**Finding the biaxial strain in the (001) plane at which BiCl3 (ReO3 type) reaches a target strain normal to the plane**

At which biaxial strain in the (001) plane does the strain normal to the plane of BiCl3 (ReO3 type) reach −0.23 %, within 0.03 %? This section answers the question with PBEsol calculations in Quantum ESPRESSO. Calculations are available only at -2, -1, +1 and +2 %.

The search starts at −2 %, where the result is 0.26 %. It is known that a crystal that is stretched in a plane usually gets thinner across it. Given a result that is too high, the search continued with +1 %, which gave −0.12 %. From a linear estimate through the last two points, the target lies at about +1.9 %. The next run therefore uses +2 % and gives −0.24 %. This meets the target −0.23 % within the tolerance, and no further run is needed.